# Adjustment of strain along the line at right angles to a shortest lattice vector under uniaxial stress to set the band gap of Ga3TeS2 (single layer)

The band gap of Ga3TeS2 (single layer) was to be brought to 2.32 eV, within 0.01 eV, by choice of the strain along the line at right angles to a shortest lattice vector under uniaxial stress. The runs used HSE06@PBE in GPAW. The structures used here came from an earlier relaxation with PBE. The set of settings was fixed in advance at 0, +0.75, +1.5 and +3 %, so runs could be made at these values only.

The first run, at 0 %, gave 2.39 eV. With the first run already at the end of the available settings and its result too high, only one side was left to search. The run at +1.5 % followed and gave 2.26 eV. A straight line through the last two runs reached the target at about +0.81 %. The nearest setting available, +0.75 %, gave 2.33 eV. The value lay within the tolerance, which ended the search.